Formation energy across crystals that contain sulfur: searching for a target value

To find which of 10 crystals that contain sulfur has a formation energy of -1.323 eV/atom within 0.020 eV/atom, I calculated the formation energy for one candidate at a time with LDA in VASP 6.6.1.

The mean atomic mass is already known for every candidate, as listed below.

```json
[
  {"candidate": "CdHgS2 (R-3m)", "mean atomic mass (u)": 94},
  {"candidate": "Li2SO (P6_3mc)", "mean atomic mass (u)": 15},
  {"candidate": "Sn2Se3S (P3m1)", "mean atomic mass (u)": 84},
  {"candidate": "PtSeS (P3m1)", "mean atomic mass (u)": 102},
  {"candidate": "Ti3AgS3 (P6_3/mmc)", "mean atomic mass (u)": 50},
  {"candidate": "GeSnTe2S2 (Pm)", "mean atomic mass (u)": 85},
  {"candidate": "TiSn2Se3S3 (P3m1)", "mean atomic mass (u)": 69},
  {"candidate": "HfSnTe2S2 (Pm)", "mean atomic mass (u)": 103},
  {"candidate": "Cd5SeS4 (I4/mmm)", "mean atomic mass (u)": 77},
  {"candidate": "ZnPbS2 (R3m)", "mean atomic mass (u)": 84}
]
```

Earlier results for crystals that contain sulfur show that those with a higher mean atomic mass mostly have a higher formation energy. That is a useful guide when choosing the next candidate. For GeSnTe2S2, the first one tried, the formation energy is -0.169 eV/atom. To bring the value down, the next candidate needs a lower mean atomic mass. That is Li2SO, with 15 u, which gives -1.336 eV/atom. So this crystal is the one, found after two runs.